The aim is to find which of 10 crystals of three elements has an effective electron mass of 0.21 mₑ, to within 0.01 mₑ. The effective electron mass is calculated for one candidate at a time with PBE+D3 in PySCF. Before these calculations, the structures had been relaxed using PBE+D3(BJ). Earlier calculations give the following minimum direct gap for the candidates:

\begin{tabular}{lrr}
\hline
candidate & structure & minimum direct gap (eV) \\
\hline
In2SeS & P6\_3mc & 0.532 \\
Ga4SeS3 & P3m1 & 1.320 \\
In2SeS & P-3m1 & 0.525 \\
In4Se3S & Cm & 0.403 \\
GaInS2 & Pm & 0.982 \\
LiAsO2 & P4mm & 1.523 \\
Bi3SbS6 & R3m & 0.452 \\
GaInS2 & P-6m2 & 0.971 \\
HgSnS3 & R-3 & 0.605 \\
SnPb3I8 & P2/m & 1.999 \\
\hline
\end{tabular}

Candidates are picked using a trend seen in earlier results for crystals of three elements, where a larger minimum direct gap mostly goes with a larger effective electron mass.

The search starts with LiAsO2, which gives 0.45 mₑ. This is too high, so a crystal with a smaller minimum direct gap is tried next: Bi3SbS6, whose minimum direct gap is 0.452 eV. It gives 0.22 mₑ. This is the crystal that matches 0.21 mₑ, so the search finishes here.